## Screening of crystals of three elements for band gap

The aim is to find, among 12 crystals of three elements, one with a band gap of 3.0 eV to within 0.2 eV. Candidates are calculated one after another using HSE06@PBE in GPAW. The calculations start from structures previously relaxed with PBEsol. For all candidates, the mean atomic mass is known already, as listed here.

```
candidate  structure  mean atomic mass (u)
Zn4Te3Se       P-43m                    90
ZrSiO4          C2/m                    31
SiGe5C6         P31m                    39
Mg3Te2S        I-4m2                    60
AlB2As3        I-4m2                    46
K5AgTe3        P-62m                    76
Cd4HgSe5        Imm2                   105
Ag3PO3           R3c                    58
Pb4Te3S           Pm                   155
Pb2TeS          P3m1                   144
LiZnSb        P6_3mc                    65
Rb2PtF6        P-3m1                    53
```

For crystals of three elements, earlier results indicate that the band gap is mostly smaller where the mean atomic mass is higher. This trend guides the choice. For the first candidate, Pb2TeS, the band gap comes out as 0.2 eV. Too low a result leads to K5AgTe3, a candidate with a lower mean atomic mass (76 u). The calculation gives 1.9 eV. The last two results, on a straight line, point to a mean atomic mass near 32 u. Among the candidates not yet calculated, ZrSiO4 (31 u) lies nearest and gives 6.4 eV. According to a linear estimate from the last two results, the target corresponds to a mean atomic mass of about 65 u. The nearest remaining candidate is LiZnSb, at 65 u, which yields 1.0 eV. From a straight line through the two latest points, a mean atomic mass of about 52 u is expected to meet the target. Next comes Rb2PtF6, whose mean atomic mass of 53 u is the closest available, with a result of 4.8 eV. Because the last result is too high, Mg3Te2S is chosen next for its higher mean atomic mass, 60 u. It yields 2.9 eV. Since its value falls within the tolerance, this crystal is the one sought.